## Searching crystals that contain tin for a chosen minimum direct gap

Which of 11 crystals that contain tin has a minimum direct gap of 0.61 eV, within 0.10 eV? We calculate the minimum direct gap for one candidate at a time, with PBEsol in ABINIT.

Earlier calculations give the formation energy of each candidate. The table below lists them.

<table>
<tr><th>candidate</th><th>structure</th><th>formation energy (eV/atom)</th></tr>
<tr><td>Li4SnO4</td><td>P-1</td><td>-1.86</td></tr>
<tr><td>Cs2Sn2I3Cl3</td><td>P-4m2</td><td>-1.28</td></tr>
<tr><td>SiGeSn2O8</td><td>Pm</td><td>-1.89</td></tr>
<tr><td>Ca2TiSnO6</td><td>P4/mmm</td><td>-2.65</td></tr>
<tr><td>Zn3Sn2O5</td><td>Imm2</td><td>-1.35</td></tr>
<tr><td>Si2GeSnO8</td><td>Imm2</td><td>-2.16</td></tr>
<tr><td>KSnF3</td><td>cubic perovskite</td><td>-2.38</td></tr>
<tr><td>Sr2SnO4</td><td>I4/mmm</td><td>-2.45</td></tr>
<tr><td>TiSi2SnO8</td><td>P3</td><td>-2.47</td></tr>
<tr><td>Sc2Sn2Te4Se</td><td>Cm</td><td>-0.81</td></tr>
<tr><td>TiSi2SnO8</td><td>Immm</td><td>-2.50</td></tr>
</table>

Earlier results for crystals that contain tin show a pattern. Those with a higher formation energy mostly have a smaller minimum direct gap. We use this to choose the next candidate. We begin with SiGeSn2O8 and obtain 1.46 eV. This lies above the target. So we move to a higher formation energy. Zn3Sn2O5 has -1.35 eV/atom and gives 1.99 eV. This goes against our guide. The result for Zn3Sn2O5 is further from the target. Clearly the formation energy does not decide everything. The search goes on. Since the value is too high, the next candidate should have a higher formation energy. I take Sc2Sn2Te4Se (-0.81 eV/atom), which yields 0.68 eV. The result is close enough to 0.61 eV, and the search stops here.